We look for the biaxial strain in the (111) plane at which Mg3CdO4 (Pm-3m) has a minimum direct gap of 3.993 eV, within 0.006 eV. The runs use r2SCAN in VASP 6.6.1. The available settings are -1.5, -1, -0.5 and 0 %. No other settings can be run.

The first run, at 0 %, gives 3.877 eV. The first run used an end setting and gave a value that was too low. Only settings on one side remain. The next is −1 %, which gives 3.957 eV. A straight line through the last two runs reaches the target near −1.45 %. The closest available setting is −1.5 %, which gives 3.995 eV. That matches 3.993 eV within the tolerance, and the search is done.

The following table gives every run in sequence.

\begin{tabular}{lr}
\hline
strain (\%) & minimum direct gap (eV) \\
\hline
0 & 3.877 \\
-1 & 3.957 \\
-1.5 & 3.995 \\
\hline
\end{tabular}